At which biaxial strain in the (001) plane does the density of HfTi3Si4 (Pm) reach 6.09 g/cm³, within 0.01 g/cm³? To answer this, we ran PBE calculations in VASP. The available runs cover -4.5, -3, -1.5 and 0 %, and nothing in between or beyond.

The first run, at 0 %, gives 5.81 g/cm³. So far the result is too low. We know that stretching a crystal usually lowers its density, so the search moves to -3 %. That run gives 6.00 g/cm³. A straight line through the last two runs reaches the target at about -4.4 %. The nearest available setting is -4.5 %, which gives 6.09 g/cm³. This lands within the tolerance around the target of 6.09 g/cm³, so no further runs are needed.

Here are all the runs described above, in the order they were made.

```
strain (%)  density (g/cm³)
0                      5.81
-3                     6.00
-4.5                   6.09
```